The goal is a maximum zone-centre phonon frequency without LO shift of 419 cm⁻¹, within 20 cm⁻¹, among 10 crystals that contain antimony. The candidates are calculated one by one with PBEsol in VASP.

Earlier calculations already give the mean nearest-neighbour distance of each candidate, as listed in the table below.

| candidate | mean nearest-neighbour distance (Å) |
|---|---|
| AlIn6Sb4P3 (R3m) | 2.628 |
| AlGa2Sb2P (I-4m2) | 2.531 |
| NaAg2Sb (Heusler) | 2.961 |
| Li2CdSb (Heusler) | 2.901 |
| AlIn2SbN2 (Imm2) | 2.161 |
| GaSbN2 (P3m1) | 2.019 |
| LiSbS2 (Pmmm) | 2.447 |
| GaInSbAs (Pmm2) | 2.582 |
| AlSb (I4_1/amd) | 2.869 |
| Al4Bi2SbP (Pmm2) | 2.603 |

Since earlier results for crystals that contain antimony show that those with a larger mean nearest-neighbour distance mostly have a lower maximum zone-centre phonon frequency without LO shift, we let the mean nearest-neighbour distance guide which candidate comes next.

The search begins with AlIn6Sb4P3, at 316 cm⁻¹. Below target. A candidate with a smaller mean nearest-neighbour distance is taken: AlGa2Sb2P, mean nearest-neighbour distance = 2.531 Å, giving 352 cm⁻¹. Drawing a straight line through the two latest results suggests a mean nearest-neighbour distance of roughly 2.350 Å. The closest remaining crystal is LiSbS2, at 2.447 Å, which yields 425 cm⁻¹. That meets the target: LiSbS2 gives 425 cm⁻¹, after three runs in total.